**Finding the biaxial strain in its plane at which Bi2Te2Se (single layer) reaches a set band gap**

This search concerns Bi2Te2Se (single layer): which biaxial strain in its plane gives a band gap of 1.872 eV, within 0.010 eV? Each run is a PBE0@PBE calculation in GPAW. Structural relaxation was done beforehand, with PBEsol. The settings available for the runs are 0, +0.8, +1.6 and +2.4 %, and no others.

The first run, at 0 %, gives 1.904 eV.
The value from the first run, made at the extreme setting, is too high. With only one direction left, we take +1.6 % next. The result is 1.788 eV.
The linear estimate from the last two runs puts the target near +0.44 %. We run at +0.8 %, the closest setting available, and get 1.876 eV.
That result is close enough to the target of 1.872 eV, and we stop after three runs.